Task: find the biaxial strain in the (0001) plane at which VSn2S6 (P-3m1) has a mean nearest-neighbour distance of 2.5022 Å, within 0.0020 Å. The runs use PBE+D3(BJ) in the unnamed code. The available settings are -2, -1, 0, +1 and +2 %, and no others.

At −2 %, the first run gives 2.4923 Å. At this point the value is too low. The next setting follows from a known fact: stretching a crystal usually moves its atoms apart. So we take 0 %. This gives 2.5093 Å.

The last two runs give a straight line. It reaches the target at about −0.8 %. We run at −1 %, the nearest setting, and get 2.5009 Å. This is within the tolerance. The search ends.